My aim in this section is to find the volume per atom at which PbSe (rock salt) attains a pressure of 2.4 GPa, to within 0.2 GPa. The calculations were done with BLYP+D3(BJ), using the unnamed plane-wave code. Calculations are available only at the following settings: 28.007, 28.591, 28.713, 28.873, 29.173, 29.756 and 30.34 Å³.

A first calculation at 28.591 Å³ yields 1.1 GPa.

The search has so far produced a value that is too low. As a smaller volume means a higher pressure, the setting to try next is 28.007 Å³. Its result is 2.3 GPa. That is close enough to 2.4 GPa, and the search is complete.